### Locating the biaxial strain in the (0001) plane at which AlGaSbAs (P3m1) reached the desired volume per atom

For AlGaSbAs (P3m1), the aim was to find the biaxial strain in the (0001) plane at which the volume per atom came to 25.4 Å³, to within 0.1 Å³. This was done by calculations with rSCAN, using GPAW. No settings other than -1.5, -1, -0.5 and 0 % could be used for the runs.

Starting at 0 %, the calculation gave 26.1 Å³. The current result was too high. As stretching a crystal usually gives it more volume, the setting was moved to -1 %, where the value came out at 25.7 Å³. The last two runs, joined by a straight line, pointed to about -1.75 %. The next run was therefore made at -1.5 %, the nearest setting available, and gave 25.4 Å³. With this value inside the tolerance, the search was complete after three runs.